Problem: find the strain along [11-20] under uniaxial stress for which the mean nearest-neighbour distance of ZnS (P6_3mc) is 2.3131 Å, within 0.0008 Å. Method: calculations with PBEsol, carried out in VASP. Calculations can only be carried out at the following settings: -3, -1.5, 0, +1.5 and +3 %.

The search begins with a run at +3 %, which gives 2.3223 Å.

It is known that stretching a crystal usually moves its atoms apart. Since the value so far is too high, this points the search toward 0 %, and that setting gives 2.3199 Å.

The last step went the right way but not far enough, so the next run is at −1.5 %, further on. It gives 2.3133 Å.

Since this value lies within the tolerance, no further run is needed.